# Finding a crystal with a chosen density among crystals of space group I4/mmm

Which of these 14 crystals of space group I4/mmm has a density of 9.970 g/cm³, within 0.400 g/cm³? I calculate the density one candidate at a time, with r2SCAN+SOC in the unnamed code. The table gives the known mean atomic mass of every candidate.

```json
[
  {"candidate": "Li3Bi", "mean atomic mass (u)": 57.4},
  {"candidate": "Hf4CN2", "mean atomic mass (u)": 107.7},
  {"candidate": "W2MoN3", "mean atomic mass (u)": 84.3},
  {"candidate": "Pd3Pt", "mean atomic mass (u)": 128.6},
  {"candidate": "Nb2V", "mean atomic mass (u)": 78.9},
  {"candidate": "Li2BC2", "mean atomic mass (u)": 9.7},
  {"candidate": "TiAl2", "mean atomic mass (u)": 33.9},
  {"candidate": "TaNb6", "mean atomic mass (u)": 105.5},
  {"candidate": "TiGa2", "mean atomic mass (u)": 62.4},
  {"candidate": "TiMo8", "mean atomic mass (u)": 90.6},
  {"candidate": "TiIn2", "mean atomic mass (u)": 92.5},
  {"candidate": "TaNb2W5", "mean atomic mass (u)": 160.7},
  {"candidate": "ZrNb3N4", "mean atomic mass (u)": 53.2},
  {"candidate": "YCu2Si2", "mean atomic mass (u)": 54.4}
]
```

For crystals of space group I4/mmm, I know from earlier results that the density is mostly higher when the mean atomic mass is higher. I pick candidates accordingly.

The first calculation, for Li2BC2, gives 1.659 g/cm³. Below target. The next choice is TiMo8, with a higher mean atomic mass of 90.6 u, giving 9.620 g/cm³. TiMo8 meets the target with 9.620 g/cm³.